The aim is to find the biaxial strain in the (0001) plane at which the volume per atom of MgSO (R3m) reaches 14.752 Å³ within 0.040 Å³. Each run uses PBEsol in GPAW 26.7.0. Only the settings -0.8, 0, +0.8 and +1.6 % are available for calculation.

At 0 %, the first run yields 14.457 Å³. The search has so far given a value that is too low. We used the fact that stretching a crystal usually gives it more volume to choose the next setting. That setting is +0.8 %. The result is 14.643 Å³. Drawing a straight line through the last two runs gives about +1.27 %. At +1.6 %, the nearest available setting, the result is 14.830 Å³. Between +0.8 % and +1.6 % there is no further setting to try. The results for these two settings enclose the target of 14.752 Å³. Neither is close enough to it. The best available choice is +1.6 %, which gives 14.830 Å³. A linear estimate puts the target at about +1.27 %.